**Selection of crystals of space group P6_3/mmc by mean nearest-neighbour distance**

This entry searches 12 crystals of space group P6_3/mmc for a mean nearest-neighbour distance of 1.8476 Å, allowing a deviation of 0.0300 Å. Each candidate is calculated separately with r2SCAN+D3(BJ)-ATM in the unnamed code.

Known in advance for all candidates is the mean atomic mass, as listed here:

```
candidate,mean atomic mass (u)
GaSe,74.35
MoN,54.98
ScAuO2,68.48
AlCuO2,30.63
RuSe2,86.34
GdZnTl,142.34
InSe,96.90
GaTe,98.66
WSe2,113.93
LaGaAu,135.20
TaO2,70.98
InS,73.44
```

Earlier results for crystals of space group P6_3/mmc show that those with a higher mean atomic mass mostly have a larger mean nearest-neighbour distance. This guides the choice of candidates.

The first candidate is InSe, for which the mean nearest-neighbour distance comes out as 2.6449 Å. Being too high, this result points to a crystal with a lower mean atomic mass. The choice falls on AlCuO2 (30.63 u), which yields 1.8678 Å. Since this result is within the tolerance, the crystal in question is the one looked for.